Selecting one of the crystals with the zinc-blende structure by its lattice parameter a

This section searches 11 crystals with the zinc-blende structure for a lattice parameter a of 5.0995 Å, with a tolerance of 0.0900 Å. The lattice parameter a is calculated for each candidate in turn, with CHGNet 0.3.0+D3(BJ) in the chgnet package.

The table below gives the mean atomic mass of every candidate, which is known in advance.

| candidate | mean atomic mass (u) |
|---|---|
| InAs | 95 |
| GdO | 87 |
| HgTe | 164 |
| AlAs | 51 |
| AlN | 20 |
| ZnSe | 72 |
| BeTe | 68 |
| InSb | 118 |
| BeSe | 44 |
| GaSb | 96 |
| AlP | 29 |

The choice is guided by a trend seen in earlier results for crystals with the zinc-blende structure: those with a higher mean atomic mass mostly show a larger lattice parameter a. For the first candidate, BeTe, the result is 5.5825 Å. Too high, so BeSe is tried next, with a lower mean atomic mass of 44 u. Its result is 5.1056 Å. Since the value is within the tolerance, this crystal is the answer, and no further crystals need to be checked.